Among 12 bismuth-doped crystals, we search for one with a maximum gap near the Fermi level of 1.187 eV, within 0.050 eV, calculating each candidate in turn with r2SCAN in the unnamed plane-wave code.

The table below shows the change in volume per atom of every candidate, taken from earlier calculations.

| candidate | crystal structure | defect | change in volume (%) |
|---|---|---|---|
| Si2GeO6 | C2 | Bi-doped, cell of 36 atoms | 6.859 |
| TiZnO3 | R3c | Bi-doped, cell of 40 atoms | 3.340 |
| PbTe | rock salt | Bi-doped, cell of 32 atoms | -0.407 |
| Zr2HfTiO8 | I-4 | Bi-doped, cell of 48 atoms | 1.478 |
| Li2TiF6 | P4_2/mnm | Bi-doped, cell of 36 atoms | 4.436 |
| WO3 | P2_1/c | Bi-doped, cell of 32 atoms | 3.654 |
| Zn5Se2S3 | I-4m2 | Bi-doped, cell of 50 atoms | 2.342 |
| Mg2Cd3Se5 | I-4m2 | Bi-doped, cell of 50 atoms | 1.184 |
| Mg2Cd3Te3Se2 | Cm | Bi-doped, cell of 30 atoms | 0.265 |
| In2S3 | R-3c | Bi-doped, cell of 40 atoms | 1.497 |
| Ga2TeS2 | I4_1md | Bi-doped, cell of 40 atoms | 0.126 |
| CdSe | zinc blende | Bi-doped, cell of 32 atoms | 2.764 |

Among bismuth-doped crystals, a larger change in volume per atom mostly goes with a larger maximum gap near the Fermi level, according to earlier results. The search uses this to pick its next candidate.

The search starts with Bi-doped Si2GeO6. Its maximum gap near the Fermi level is 3.747 eV. That is too high, so we pick a crystal with a smaller change in volume per atom: Bi-doped Ga2TeS2, with 0.126 %. It gives 1.183 eV. The result meets the target of 1.187 eV, so this crystal is the answer.